The target is an effective hole mass of 1.775 mₑ within 0.070 mₑ. Candidates are 9 crystals of space group Amm2 that contain chlorine, calculated successively with rev-vdW-DF2 in VASP.

The band gap of each candidate is known from earlier calculations, as listed below.

| candidate | band gap (eV) |
|---|---|
| Cr2I3Cl3 | 0.9 |
| Co2BrCl5 | 0.8 |
| Cr3AlCl4O4 | 0.8 |
| Co2I3Cl3 | 0.5 |
| In2ICl | 1.0 |
| Tl2ICl | 1.5 |
| KInBrCl | 1.6 |
| NaInBrCl | 1.9 |
| In2BrCl | 1.1 |

Earlier results show that crystals of space group Amm2 that contain chlorine with a larger band gap mostly have a smaller effective hole mass. The selection follows this trend. We start with Cr3AlCl4O4, whose effective hole mass comes out as 0.998 mₑ. The result falls short of the target. Next is Co2I3Cl3, with a smaller band gap of 0.5 eV, which yields 1.800 mₑ. This crystal meets the target of 1.775 mₑ, ending the search after two runs.